The task is to find the biaxial strain in the (100) plane at which ZnSnF6 (Pm) has a density of 4.72 g/cm³, within 0.01 g/cm³. I use SevenNet-0+D3(BJ) in SevenNet for the calculations. I can only run the calculations at -1, 0, +1 and +2 %, so the answer must be picked from these settings.

Starting at +2 %, I obtain 4.59 g/cm³. With the value too low, I look at what we know: stretching a crystal usually lowers its density. This points me to +1 %, and that run gives 4.66 g/cm³. The linear estimate from the last two runs is about +0.1 %. I use 0 %, the nearest available setting, which gives 4.72 g/cm³. With 4.72 g/cm³ at 0 %, I have reached 4.72 g/cm³ within the tolerance, after three runs.